An effective hole mass of 0.29 mₑ, to within 0.04 mₑ, is sought among 11 crystals of space group P3m1. One candidate at a time is calculated with PBEsol in VASP. In the following table, the minimum direct gap known from earlier calculations is shown for each candidate.

| candidate | minimum direct gap (eV) |
|---|---|
| Al6AsP5 | 2.1 |
| YGaP2 | 1.1 |
| Mg5Cd3S8 | 1.7 |
| AlGaIn4P6 | 0.6 |
| CaZnHgS3 | 0.7 |
| Al4SbAs2P | 0.5 |
| Y4AlInN6 | 1.4 |
| Mg5HgTeSe5 | 0.5 |
| BaZn2AsP | 0.5 |
| Al2InAs3 | 0.8 |
| CuAsS2 | 0.8 |

For crystals of space group P3m1, a larger effective hole mass has mostly been found together with a larger minimum direct gap in earlier results, and candidates are chosen on this basis.

1. The first crystal calculated is YGaP2, with an effective hole mass of 1.28 mₑ.
2. The value exceeds the target. Next, Al4SbAs2P is chosen for its smaller minimum direct gap (0.5 eV), and 0.27 mₑ is obtained.

This is the crystal that was sought, and the search ends after two runs.